The task is to find the pressure at which MgCl2 (R-3m) has a minimum optical phonon frequency of 163.0 cm⁻¹, within 0.7 cm⁻¹, using MACE-MPA-0+D3(BJ) calculations in MACE. Runs are possible at 0, 1, 2 and 4 GPa, and at no other settings.

The first run, at 0 GPa, gives 155.2 cm⁻¹.

A shortfall at the very edge of the range tells us where not to look. The search therefore continues on the one remaining side with 1 GPa, which returns 159.5 cm⁻¹.

A straight line through the last two runs reaches the target at about 1.8 GPa. The nearest available setting is 2 GPa, which gives 163.3 cm⁻¹.

That is within the tolerance, so the search ends after three runs.